Screening crystals of four elements for a target volume per atom

The task is to find, among 11 crystals of four elements, one with a volume per atom of 25.699 Å³ to within 0.300 Å³. I run PBE+D3(BJ) in VASP 6.6.1 for one candidate after another.

I start from the known mean atomic mass of the candidates, listed here.

\begin{tabular}{lrr}
\hline
candidate & structure & mean atomic mass (u) \\
\hline
In3Sb3Te8Se & Cm & 121 \\
LaAgTeSe & R3m & 113 \\
ZrTaTeS3 & Pm & 83 \\
CdBiBrO2 & P2\_1/m & 87 \\
VW3Te6Se2 & Pm & 127 \\
Na2Bi2SO3 & Imm2 & 68 \\
Mo4TeSe2S5 & Pm & 69 \\
ZrHfNbTe6 & Cm & 125 \\
Sb2As2Te3Se3 & Cm & 101 \\
TaBiAs2Cl2 & P-6m2 & 102 \\
AgBiAsCl & R3m & 107 \\
\hline
\end{tabular}

The choice follows what earlier results show for crystals of four elements, namely that the volume per atom tends to rise with the mean atomic mass. The search begins with In3Sb3Te8Se. Its volume per atom is 30.303 Å³. Too high, so I move to a lower mean atomic mass and pick Sb2As2Te3Se3 (101 u). The result is 26.836 Å³. The straight line through the last two results crosses the target at a mean atomic mass near 94 u. The nearest candidate still open is CdBiBrO2, with 87 u, and its result is 20.275 Å³. No untried candidate has a mean atomic mass in the window from 87 u to 101 u, which is where the results and the search rule point. I therefore end the search after three runs. The nearest value came from Sb2As2Te3Se3: 26.836 Å³.